### Which of the films that contain indium has the required ionisation energy

Among 12 films that contain indium, we want the one whose ionisation energy lies within 0.070 eV of 4.931 eV. We calculate the ionisation energy for one candidate at a time with vdW-DF-cx, using SIESTA. Keep in mind that the geometries come from an earlier relaxation with PBEsol.

From earlier calculations, the band gap of each candidate is already known:

```
candidate        crystal structure    film  band gap (eV)
InAgO2(11-20)                 R-3m   8.2 Å          0.509
InN(11-20)                wurtzite   3.5 Å          1.285
GaInSb2(11-20)                 R3m   8.9 Å          0.717
GaIn3As4(010)                   Cm  10.6 Å          0.835
GaInS3(10-10)                  R32   5.5 Å          1.971
AlIn4As3P2(100)              I-4m2   4.2 Å          1.698
AlInO3(11-20)                  R3c   7.7 Å          1.784
Al2GaInP4(010)                  Cm   9.8 Å          0.985
ScInN2(010)                   C2/m   6.5 Å          0.343
In5SbP4(11-20)                 R3m   8.5 Å          1.159
GaInSbAs(11-20)               P3m1   6.5 Å          0.714
In2Ag3BiO6(010)               C2/m   5.1 Å          1.157
```

For films that contain indium, previous results indicate that the ionisation energy mostly rises with the band gap: a larger band gap tends to mean a higher ionisation energy. The choice of candidate follows this trend.

First up is AlIn4As3P2(100), with a calculated ionisation energy of 5.208 eV. To bring the value down toward the target, we try a smaller band gap. In5SbP4(11-20), at 1.159 eV, gives 4.920 eV. This is close enough to the target, and the search among the candidates ends here after two runs.